## Setting the strain along [0001] under uniaxial stress for a given uniaxial stress of InAu2SnSb2 (R3m)

The question is at which strain along [0001] under uniaxial stress the uniaxial stress of InAu2SnSb2 (R3m) reaches -0.08 GPa, within 0.01 GPa. It is answered by PBE calculations in VASP. Runs can be performed at the following settings only: -1.5, -0.75, +0.75 and +1.5 %.

The first run is made at -1.5 %, and -0.18 GPa is obtained.

Because more stretching needs more tensile stress, a value that is too low indicates on which side the next setting should lie. The setting +0.75 % was taken and yielded 0.06 GPa.

A straight line through the last two runs reaches the target at about -0.56 %. The nearest available setting, -0.75 %, gives -0.08 GPa.

The target of -0.08 GPa is met at -0.75 %, with -0.08 GPa. Three runs were needed.

The runs are summarised below in the order in which they were made.

```json
[
  {"strain (%)": -1.5, "uniaxial stress (GPa)": -0.18},
  {"strain (%)": 0.75, "uniaxial stress (GPa)": 0.06},
  {"strain (%)": -0.75, "uniaxial stress (GPa)": -0.08}
]
```